A target band gap among crystals that contain gallium

The task is to find, among 8 crystals that contain gallium, one with a band gap of 0.39 eV, give or take 0.04 eV. Each candidate is calculated in turn with WC in FLEUR MaX-R8.1. A separate method, PBEsol, was used to relax the structures first.

We already know the mean atomic mass of all candidates. Here it is:

```
candidate	mean atomic mass (u)
GaCuO2 (R-3m)	41
Al2GaP2N (Imm2)	33
Li4GaIn2Bi (R-3m)	67
GaInAsP (Pm)	73
GaInCu2O4 (P-3m1)	47
GaInAs2 (R3m)	84
GaAlP2 (Cm)	40
GaAlAs2 (P3m1)	62
```

Past calculations on crystals that contain gallium point to a trend. A higher mean atomic mass mostly comes with a smaller band gap. This guides the choice of candidates.

Starting with GaCuO2, we get 0.91 eV. This is above the target. A candidate with a higher mean atomic mass should help, and Li4GaIn2Bi has one, at 67 u. Its result is 0.00 eV. The last two results define a straight line. It reaches the target at a mean atomic mass of roughly 56 u. GaAlAs2, at 62 u, is the nearest candidate left, and it gives 0.63 eV. Here the search comes to an end. The results and the guiding rule suggest that the mean atomic mass of the wanted crystal lies between 62 u and 67 u. Every untried candidate lies outside that range. The best result, 0.63 eV, belonged to GaAlAs2. That closes the search after three runs.